We determine, through calculations with PBEsol+DMFT in w2dynamics, the biaxial strain in the (11-20) plane at which the quasiparticle mass enhancement of V2O3 (R-3c) equals 4.866 within 0.007. The calculations start from structures that had already been relaxed with r2SCAN. The calculations assume a paramagnet at 600 K. Only the settings -1, -0.5, 0, +0.5 and +1 % were available for the calculations, and any answer must be drawn from them.

The first run, at 0 %, gives 4.884. The result lies above the target, and with only one run the direction is unknown, so a second run follows at +1 %, giving 4.779. With the target bracketed by the runs at 0 % and +1 %, the next calculation at +0.5 % gives 4.862. The value is therefore acceptable, and the search concludes after three runs in total.